### A search of crystals that contain selenium for a specified Fermi velocity

Which of 16 crystals that contain selenium has a Fermi velocity of 3.186 ×10⁵ m/s, within 0.100 ×10⁵ m/s? We calculated the Fermi velocity with rev-vdW-DF2 in VASP, one candidate at a time.

For each candidate, the volume per atom is already available from earlier calculations and is given in the table below.

```
candidate    structure  volume per atom (Å³)
FeSe       zinc blende                 18.07
Mn2TeSe           P4mm                 20.07
PdPtSe2            R3m                 19.68
TaSe2             R-3m                 22.04
Co2SeS            P4mm                 16.35
TaSeS              R3m                 20.68
HgSe              Cmcm                 25.12
CuSe          wurtzite                 20.36
FeCoTeSe          Pmm2                 19.56
Ni2SeS            P4mm                 16.97
Zn2SeS            Amm2                 20.04
WSeS              P3m1                 19.19
GaSe         NiAs type                 21.18
WTeSe             P3m1                 22.99
SnSe         NiAs type                 27.68
Cd2TeSe         P4/mmm                 25.72
```

Earlier results establish a tendency within crystals that contain selenium: those with a larger volume per atom mostly have a higher Fermi velocity. The candidates were chosen with this in mind.

We began with CuSe, for which the Fermi velocity is 4.738 ×10⁵ m/s. The value lies above the target. The next candidate, Ni2SeS, has a smaller volume per atom of 16.97 Å³ and gives 3.152 ×10⁵ m/s. The result lies within the tolerance, and this crystal is therefore the one sought.